# Uniaxial strain along x needed for a target pressure of SnO2 (rutile)

This search varies the uniaxial strain along x for SnO2 (rutile). The target pressure is 4.6 GPa, within 0.2 GPa. Each run is a calculation with PBEsol in the unnamed code. The available settings are -3, -2.4, -1.8, -1.2 and -0.6 %. No other setting can be run.

First run at -1.2 %. Result: 2.2 GPa.
The value is too low. We know that stretching a crystal lowers the pressure in it. So we move to -1.8 %. The result is 3.4 GPa.
From the last two runs, a straight line puts the target at about -2.40 %. At -2.4 %, the closest setting, the run gives 4.5 GPa.
The result is close enough to the target. No further run is needed.